## Exercise: finding a target maximum zone-centre phonon frequency without LO shift among crystals of four elements

In this exercise, the maximum zone-centre phonon frequency without LO shift of 9 crystals of four elements is calculated one candidate at a time, using SevenNet-l3i5 in SevenNet, until one comes within 10.00 cm⁻¹ of 360.80 cm⁻¹.

Earlier calculations give the mean nearest-neighbour distance of each candidate, as listed in the table below.

| candidate | structure | mean nearest-neighbour distance (Å) |
|---|---|---|
| Al2Ga4P3N3 | P3m1 | 2.102 |
| Li2TaNbS6 | R-3 | 2.463 |
| Zr2Hf3C4N | R3m | 2.302 |
| CoPtSeO | R3m | 2.101 |
| Ag3Bi2SbTe6 | P-3m1 | 3.060 |
| CaPb2TeO6 | Fm-3m | 2.177 |
| Ta2Nb2CrN5 | C2/m | 2.098 |
| La2MnSiO6 | P-1 | 1.976 |
| Li2Al3AuO6 | C2/m | 1.898 |

For crystals of four elements, previous calculations suggest that as the mean nearest-neighbour distance rises, the maximum zone-centre phonon frequency without LO shift tends to fall. We choose the next candidate on that basis.

We start with CaPb2TeO6. Its maximum zone-centre phonon frequency without LO shift is calculated to be 737.66 cm⁻¹. Too high. A larger mean nearest-neighbour distance should help, so Ag3Bi2SbTe6 is next, with a mean nearest-neighbour distance of 3.060 Å. It gives 131.77 cm⁻¹. The value lies below the target, and the next choice is therefore Li2TaNbS6, with a smaller mean nearest-neighbour distance of 2.463 Å. Its result is 429.19 cm⁻¹. Over three runs, no crystal matched. Taking the results and the search rule together, the mean nearest-neighbour distance of the crystal sought ought to lie between 2.463 Å and 3.060 Å. No candidate left untried has a value in that range, so the search ends here. The best result was 429.19 cm⁻¹, for Li2TaNbS6.